At which strain along [010] under uniaxial stress does the band gap of ZrTi2Pb3O9 (Cmm2) come to 2.000 eV, within 0.006 eV? PBEsol calculations in CP2K 2026.2 were used to find out. The crystal structures had been relaxed with PBE beforehand. Only the settings 0, +1.2, +2.4 and +3.6 % were available for runs.

Run one was done at +3.6 % and gave 1.942 eV. Since the first run was already at the limit of the range and gave too low a value, the remaining settings all lay in one direction. +2.4 % was selected next. Result: 1.987 eV. The last step went the right way but not far enough, so the next run was at +1.2 %. It gave 2.019 eV. No setting met the tolerance. The target of 2.000 eV lay between the results for the neighbouring settings +1.2 % and +2.4 %, but neither result was close enough. The closest was +2.4 %, with 1.987 eV. Linear interpolation between the two put the target at about +1.9 %.

A complete log of the runs, in order of execution, follows.

| strain (%) | band gap (eV) |
|---|---|
| 3.6 | 1.942 |
| 2.4 | 1.987 |
| 1.2 | 2.019 |